For H4CSN2 (Pnma), the pressure giving a lattice parameter a of 6.54 Å within 0.06 Å is located with HSE06+D3 calculations in VASP 6.6.1. The accessible settings are limited to 0, 2, 4, 6 and 8 GPa.

The first run, at 0 GPa, gives 7.45 Å.

The current value is too high, and pressure usually shortens the lattice parameters. Accordingly, 2 GPa is tried next and yields 7.00 Å.

A linear estimate from the last two runs puts the target at about 4.0 GPa. The nearest setting available is 4 GPa, which gives 6.73 Å.

From a straight line through the last two results, the target lies at about 5.4 GPa. We run at 6 GPa, the nearest setting available, and obtain 6.53 Å.

This is within tolerance of the target, and the search ends.